We look for the biaxial strain in the (001) plane at which the mean nearest-neighbour distance of In3Ag (I4/mmm) reaches 3.157 Å, within 0.002 Å, using PBEsol in GPAW. Only the settings -2, -1, 0, +1 and +2 % are available for runs.

The first run, at 0 %, gives 3.153 Å.

The value so far is too low. Since stretching a crystal usually moves its atoms apart, the next run uses +1 %, which gives 3.157 Å.

The target of 3.157 Å is thus met within the tolerance after two runs.